We want to find, among 12 crystals that contain zinc, one with a transverse speed of sound of 1.65 km/s (within 0.09 km/s). Each candidate is calculated in turn using MACE-MPA-0 in MACE.

The table below lists the mean atomic mass of each candidate, which is known in advance.

```json
[
  {"candidate": "Zn3CdSi2Ge2O12", "structure": "P1", "mean atomic mass (u)": 35.1},
  {"candidate": "MgZnSe2", "structure": "P3m1", "mean atomic mass (u)": 61.9},
  {"candidate": "Mg3Zn2O5", "structure": "C2/m", "mean atomic mass (u)": 28.4},
  {"candidate": "Mg2Zn2SeS3", "structure": "P3m1", "mean atomic mass (u)": 44.3},
  {"candidate": "NbZn2", "structure": "cubic Laves", "mean atomic mass (u)": 74.6},
  {"candidate": "Zn2CdHgS4", "structure": "Cm", "mean atomic mass (u)": 71.5},
  {"candidate": "TiZnO3", "structure": "Pna2_1", "mean atomic mass (u)": 32.2},
  {"candidate": "Zn2Cd2HgTe5", "structure": "Cm", "mean atomic mass (u)": 119.4},
  {"candidate": "MgTiZnSnO6", "structure": "R3", "mean atomic mass (u)": 35.2},
  {"candidate": "LiZnP2HO7", "structure": "P-1", "mean atomic mass (u)": 20.6},
  {"candidate": "Zn5CuO6", "structure": "P31m", "mean atomic mass (u)": 40.5},
  {"candidate": "Zn5Te4S", "structure": "R3m", "mean atomic mass (u)": 86.9}
]
```

Earlier results show that, for crystals that contain zinc, those with a higher mean atomic mass mostly have a lower transverse speed of sound. The choice of candidates follows this.

First up is Zn5Te4S, and its transverse speed of sound is 1.99 km/s. Too high, so the next choice is Zn2Cd2HgTe5, whose mean atomic mass is higher at 119.4 u. The result is 1.61 km/s. That is within tolerance, so this crystal is the answer to the search.